## Finding the thickness of a film with (11-20) faces at which HfNbCN (R3m) reaches a given work function

In this exercise, the thickness of a film with (11-20) faces is varied until the work function of HfNbCN (R3m) equals 3.75 eV within 0.02 eV. The values are calculated with LDA using VASP. Only the settings 4.7, 6.3, 7.9 and 9.4 Å may be used for runs. Intermediate values are not accessible.

At 6.3 Å, the initial run gives 3.90 eV. This is too high. With a single run the direction is not yet known, so a second run is made at 7.9 Å. It gives 3.75 eV. This value is close enough to 3.75 eV, and the search is complete after two runs.